The aim is to find, among 9 films that contain aluminium, one with an electron affinity of 3.87 eV, within 0.05 eV. Candidates are calculated one at a time with HSE06@PBE in GPAW. All calculations start from structures relaxed with PBE.

The table below lists the band gap of each candidate, taken from earlier calculations.

| candidate | crystal structure | film | band gap (eV) |
|---|---|---|---|
| AlGa2As2P(11-20) | P3m1 | 6.0 Å | 1.03 |
| Al2CS(11-20) | R3m | 3.5 Å | 2.71 |
| LiAlS2(11-20) | R3m | 5.7 Å | 3.11 |
| AlGaInAs3(010) | – | 10 Å, As at the surface | 1.43 |
| AlGa2Sb2As(100) | Imm2 | 8.6 Å | 1.04 |
| AlGa5As6(010) | Cm | 18.3 Å | 1.42 |
| AlGa3As2P2(010) | Cm | 4.0 Å | 2.52 |
| AlGaO3(0001) | R-3 | 13.4 Å | 5.27 |
| Li3Al2GaO6(10-10) | P31m | 4.6 Å | 3.90 |

Among films that contain aluminium, a larger band gap has mostly gone with a smaller electron affinity in earlier results. The search uses this as a guide. For the first candidate, AlGaO3(0001), the result is 2.60 eV. Since the result is too low, Al2CS(11-20) is chosen for its smaller band gap (2.71 eV). It gives 2.74 eV. Too low. Next comes AlGa2As2P(11-20), whose band gap is smaller at 1.03 eV, and it gives 4.65 eV. Drawing a straight line through the last two results points to a band gap of about 1.72 eV. AlGaInAs3(010), with 1.43 eV, is nearest among those left and gives 3.90 eV. This matches the target of 3.87 eV within the tolerance, and after four runs the crystal sought has been found.